# TaNbV2Si4 (Pmmm): setting the lattice parameter c by means of pressure

The question addressed here is which pressure gives TaNbV2Si4 (Pmmm) a lattice parameter c of 7.554 Å, with a tolerance of 0.005 Å. The answer is obtained from PBEsol calculations in VASP 6.6.1. Runs can be carried out at 0, 4, 8 and 16 GPa only.

An initial calculation at 0 GPa yields 7.576 Å. With the value too high, the relation that pressure usually shortens the lattice parameters determines the side on which to continue. The run at 4 GPa returns 7.551 Å. This result is within the tolerance, and the search ends after two runs. By interpolation between the runs, exactly 7.554 Å corresponds to a setting of approximately 3.52 GPa.